The aim is to find the strain along [001] under uniaxial stress at which Cd6TeSe3S2 (Pm) has a minimum direct gap of 0.28 eV, within 0.01 eV. Method: PBEsol in VASP. Runs are possible only at the following settings: -1.6, -0.8, 0, +0.8 and +1.6 %.

At -0.8 % the result is 0.34 eV. The value is above the target. With one run the direction is unknown, so a second run follows at -1.6 %. It gives 0.37 eV. The last two results, joined by a straight line, hit the target at about +0.80 %. A run at +0.8 %, the nearest setting, gives 0.28 eV. That result is close enough to 0.28 eV. The search stops after three runs.